Calculations with SevenNet-0, carried out in SevenNet, were used to determine the biaxial strain in the (0001) plane at which the density of Mg2Zn5CdO8 (R3m) equals 4.86 g/cm³ within 0.01 g/cm³. The search is restricted to the computed settings, namely -0.75, 0, +0.75 and +1.5 %.

Starting at 0 %, the value obtained is 4.95 g/cm³. As stretching a crystal usually lowers its density, and the value obtained so far was too high, the search continued with +0.75 %. The result was 4.91 g/cm³. On a straight line through the last two results, the target lies at approximately +1.69 %. At +1.5 %, the closest available setting, the value is 4.86 g/cm³. This value lies within the tolerance of the target, and the search stops after three runs.